Problem: at which strain along [001] under uniaxial stress does the transverse strain of Ti2Ta2AlRu5 (Amm2) reach -0.586 %, within 0.060 %? We answer this with calculations using PBEsol in VASP. The allowed settings are -2, -1, +1 and +2 %, and no others.

The first run is at -2 %. It gives 0.664 %. We have a value that is too high. It is known that a crystal that is stretched in one direction usually shrinks across it. That points the search toward -1 %. With -1 % we obtain 0.322 %. The linear estimate is +1.7 %. Of the available settings, +2 % is nearest. It yields -0.595 %. This is within the tolerance. The search ends here.

The table below lists all runs described above. They appear in the order in which they were made.

| strain (%) | transverse strain (%) |
|---|---|
| -2 | 0.664 |
| -1 | 0.322 |
| 2 | -0.595 |